The aim is to find the strain along [111] under uniaxial stress at which the mean nearest-neighbour distance of Mg3ZnO4 (Pm-3m) equals 2.121 Å to within 0.001 Å. Calculations were performed with rigid-ion Morse in LAMMPS. Within this data set, the setting takes the values -1.2, 0, +1.2 and +2.4 % only.

At 0 %, the first calculation yields 2.111 Å. The value obtained so far is too low, and stretching a crystal usually moves its atoms apart. The search therefore moved to +1.2 %, where the result is 2.116 Å. The last two results, connected by a straight line, meet the target at about +2.4 %. At +2.4 %, the closest available setting, the result is 2.121 Å. The result agrees with the target of 2.121 Å within the tolerance, so no further runs were made.

The runs are collected below in the order in which they were made.

```
strain (%)  mean nearest-neighbour distance (Å)
0                                         2.111
1.2                                       2.116
2.4                                       2.121
```